The biaxial strain in its plane is varied for GaS (single layer). The aim is an ionisation energy of 6.439 eV, with a tolerance of 0.020 eV. GPAW computes each run with PBEsol. The search is limited to the settings -3, -1.5, 0, +1.5 and +3 %.

A run at 0 % comes first. It returns 6.282 eV.

The result falls short of the target. We need a second point to see the trend. At +1.5 %, the value is 6.188 eV.

A linear estimate puts the target at about −2.5 %. The closest setting we can use is −3 %. This yields 6.478 eV.

Between −3 % and 0 %, the value passes the target. So we run at −1.5 %. This gives 6.381 eV.

The search ends without a match. Neighbouring settings −3 % and −1.5 % bracket the target 6.439 eV. Both results lie outside the tolerance. Setting −3 % comes closest, with 6.478 eV. Interpolating between the two gives about −2.4 %.